Task: find the share of Pt replaced by Pd that gives Pt (fcc) a mean nearest-neighbour distance of 2.7536 Å, within 0.0020 Å. The answer comes from PET-OMAD-S calculations done in UPET 0.3.1. The available settings are 0, 25, 50, 75 and 100 %, and no others can be run.

The first setting is 100 %, and it gives 2.7393 Å. The first result, from a setting at the edge of the range, falls short of the target. What is left lies on one side of that setting. The run with 75 % follows, and its result is 2.7441 Å. A straight line through the last two points crosses the target at about 26 %. Of the available settings, 25 % is nearest. It gives 2.7580 Å. A linear estimate from the last two runs points to about 41 %. The closest setting on offer is 50 %. It gives 2.7472 Å. The target of 2.7536 Å falls between two neighbouring settings, 25 % and 50 %. Neither result is close enough. The closer of the two is 25 %, which gives 2.7580 Å. Drawing a straight line between the results, the target corresponds to about 35 %.